# Searching crystals of two elements for a target mean nearest-neighbour distance

Target: a mean nearest-neighbour distance of 2.75 Å, within 0.05 Å. Candidates: 14 crystals of two elements. I calculate them one by one with LDA, in GPAW 26.7.0.

The mean atomic mass is known in advance for all candidates:

```
candidate    structure  mean atomic mass (u)
InN           wurtzite                 64.41
MgO          NiAs type                 20.15
NbAl            P4/mmm                 59.94
AlS          rock salt                 29.52
ReO3         ReO3 type                 58.55
PtBi2        CdI2 type                204.35
CO2             P6_422                 14.67
Al5Ir             Pmmm                 54.52
CuSe          P6_3/mmc                 71.26
TiRe         CsCl type                117.04
ScIn3       Cu3Au type                 97.35
GeC7             P-43m                 19.59
AlAs       zinc blende                 50.95
ZrS2         CdI2 type                 51.78
```

For crystals of two elements, I know from earlier results that the mean nearest-neighbour distance is mostly larger when the mean atomic mass is higher. I pick candidates accordingly.

The first calculation, for ReO3, gives 1.85 Å. Too low a result was obtained, and the next candidate, TiRe, was picked for its higher mean atomic mass of 117.04 u. Its result is 2.65 Å. Below target. The next choice is PtBi2, with a higher mean atomic mass of 204.35 u, giving 2.74 Å. That is the crystal sought. I needed three runs to find it.